## Share of Ag replaced by Mg as a control on the maximum gap near the Fermi level of AgCl (rock salt)

Goal: a maximum gap near the Fermi level of 2.4 eV for AgCl (rock salt), within 0.1 eV, by choice of share of Ag replaced by Mg. The runs are done with mBJ in VASP 6.6.1. The geometries used here come from earlier relaxations with r2SCAN. Only the settings 0, 6.25, 12.5 and 25 % are available for runs.

The search begins at 25 %, with a result of 2.0 eV. The first result, taken at an end of the range, was too low. This leaves only one direction open. Running with 12.5 % gives 2.4 eV. The deviation from the target of 2.4 eV is within the tolerance, so no further runs are needed.